Tuning the minimum direct gap of Nb2MoO8 (Cmm2) through the strain along [010] under uniaxial stress

The question is at what strain along [010] under uniaxial stress the minimum direct gap of Nb2MoO8 (Cmm2) equals 1.823 eV, give or take 0.007 eV. Each run is a PBEsol calculation in GPAW 26.7.0. Calculations can be done at -3.6, -2.4, -1.2 and 0 % and at no other setting.

A first run at -2.4 % comes out at 1.804 eV. That is too low. One run alone does not tell which way to go, so the next is at 0 %. It gives 1.744 eV. The linear estimate from the last two runs is about -3.2 %. The closest available setting is -3.6 %, and it gives 1.837 eV. Between -3.6 % and -2.4 % there are no other settings, and the target of 1.823 eV lies between their results. Neither result is within the tolerance, so no setting fits. The best we have is -3.6 %, giving 1.837 eV. A linear estimate places the target near -3.1 %.